To find a crystal among 15 crystals of space group Pm-3m whose density equals 12.7 g/cm³ within 0.4 g/cm³, we calculated the density candidate by candidate using AM05 in Quantum ESPRESSO. The mean atomic mass of each candidate is already known and is listed in the following table.

| candidate | mean atomic mass (u) |
|---|---|
| Sc3GeSn | 65.24 |
| Li8SO3 | 11.30 |
| Zn3SbAs | 78.56 |
| MgHf3N4 | 76.98 |
| Hf3CdN4 | 87.99 |
| Ca3SnO | 50.99 |
| Mg4TeSe3 | 57.72 |
| S | 32.06 |
| CaB6 | 14.99 |
| Zn4TeSe3 | 78.25 |
| Ca3SbAs | 63.38 |
| Rb3TeF | 80.60 |
| K3TeF | 52.78 |
| Sc3InB | 52.10 |
| Li8S3O | 13.97 |

Among crystals of space group Pm-3m, earlier results indicate that a higher mean atomic mass is mostly accompanied by a higher density. This relation was used to select the next candidate. The search started with Zn4TeSe3, whose density comes out as 6.7 g/cm³. As the value lies below the target, the search continued with Hf3CdN4, which has a higher mean atomic mass of 87.99 u and gives 12.5 g/cm³. The crystal thus meets the target of 12.7 g/cm³ within the tolerance and is the one the search was aimed at.